**The mean nearest-neighbour distance of GaIn3Se3S (P3m1) as a function of biaxial strain in the (0001) plane**

For GaIn3Se3S (P3m1), which biaxial strain in the (0001) plane brings the mean nearest-neighbour distance to 2.5670 Å, give or take 0.0020 Å? We find out by running MACE-MPA-0+D3(BJ) in MACE. Only the settings -2, -1, 0, +1 and +2 % can actually be computed here.

Starting at 0 %, we obtain 2.5858 Å. The current value is too high. From physics, stretching a crystal usually moves its atoms apart, so the search moves on to -1 %. The result is 2.5762 Å.

Drawing a straight line through the last two results, we expect the target at about -2.0 %. At -2 %, the nearest setting we can use, the result is 2.5668 Å. This is within the tolerance, and no further runs are needed.